## Which of the crystals that contain zinc has the maximum atomic spin moment we need

I looked for one of 11 crystals that contain zinc with a maximum atomic spin moment of 3.03 μB within 0.10 μB, calculating the candidates one by one with PBE+U in VASP.

Here are the volumes per atom of the candidates, as known from previous calculations:

| candidate | structure | volume per atom (Å³) |
|---|---|---|
| RbZn3FeF9 | P-6c2 | 19.0 |
| Rb3MnZn2F9 | P6_3/mmc | 15.8 |
| YZn3CoO6 | R3m | 12.5 |
| Zn7FeGe4O16 | P-1 | 12.0 |
| SrGd2ZnSe5 | I4/mcm | 25.5 |
| Ta2Zn2Cr2O9 | C2 | 11.8 |
| Rb3ZnNi2F9 | P4/mmm | 14.3 |
| MnZn4InO7 | P6_3/mmc | 12.4 |
| Cs2Zn2CoO4 | C2/c | 17.5 |
| K2Mn4Zn2O7 | P4_2/mnm | 14.6 |
| ZnGaCoO4 | Imma | 10.3 |

Within crystals that contain zinc, earlier results point to a larger maximum atomic spin moment for those with a larger volume per atom in most cases, so I used that as a guide. For SrGd2ZnSe5, the first candidate, the maximum atomic spin moment came out as 6.88 μB. Being above the target, this pointed towards a smaller volume per atom, so I took Rb3MnZn2F9 next, with a volume per atom of 15.8 Å³, and got 4.67 μB. With the result too high, I turned to Ta2Zn2Cr2O9, which has a smaller volume per atom (11.8 Å³), and obtained 3.73 μB. That is too high, so the next candidate had a smaller volume per atom: ZnGaCoO4, at 10.3 Å³. It gave 0.00 μB. No luck, I'm sorry to say. The search is done, and whilst the results and the guiding rule suggest a volume per atom somewhere from 10.3 Å³ to 11.8 Å³, there isn't an untried candidate within those bounds. Of everything tested, Ta2Zn2Cr2O9 came nearest, at 3.73 μB.